**Tuning the density of CoAg (WC type) through the strain along [11-20] under uniaxial stress**

The question addressed by these EAM calculations in LAMMPS is at which strain along [11-20] under uniaxial stress the density of CoAg (WC type) equals 9.78 g/cm³, within a tolerance of 0.01 g/cm³. Only the settings -3, -2, -1 and 0 % were available for the runs.

The search begins at 0 %, with a result of 9.70 g/cm³.

At this point the result is too low. It is known that stretching a crystal usually lowers its density. This points the search toward −1 %, where the value is 9.73 g/cm³.

A straight line through the last two runs reaches the target at about −2.7 %. The nearest available setting is −3 %, which gives 9.79 g/cm³.

The result lies within the tolerance, and the search is complete after three runs.

For reference, the runs described so far are listed below in the order of calculation.

| strain (%) | density (g/cm³) |
|---|---|
| 0 | 9.70 |
| −1 | 9.73 |
| −3 | 9.79 |